Goal: an electron affinity of 4.90 eV, within 0.10 eV, among 9 films that contain oxygen. Method: r2SCAN+rVV10 in the unnamed plane-wave code, applied to one candidate after another. The atomic positions and cells had already been relaxed with r2SCAN.

The band gap of every candidate is known from earlier calculations. Here they are.

```
candidate       crystal structure   film  band gap (eV)
TaVO5(010)                 P2_1/m  7.5 Å           2.01
PbSO3(010)                 P2_1/m  5.3 Å           3.75
CrIn2TeO8(010)               Cmmm  6.9 Å           0.38
NbNiO4(001)                  P2/c  9.9 Å           0.58
AlGaO3(010)                    Cc  5.6 Å           3.71
NbVO4(110)                 I4_1md  7.0 Å           0.47
TaCrO4(110)                I4_1md  7.0 Å           1.74
CdHClO(11-20)              P6_3mc  3.7 Å           4.00
Ba2FeBiO6(110)              Fm-3m  8.7 Å           0.99
```

Earlier results on films that contain oxygen help here. Where the band gap is larger, the electron affinity is mostly smaller. The next candidate is chosen on this basis.

We start with AlGaO3(010). The result is 3.64 eV.

The last result is too low. So the next candidate has a smaller band gap: TaVO5(010), at 2.01 eV. It gives 4.95 eV.

That crystal meets the target of 4.90 eV. The search ends after two runs.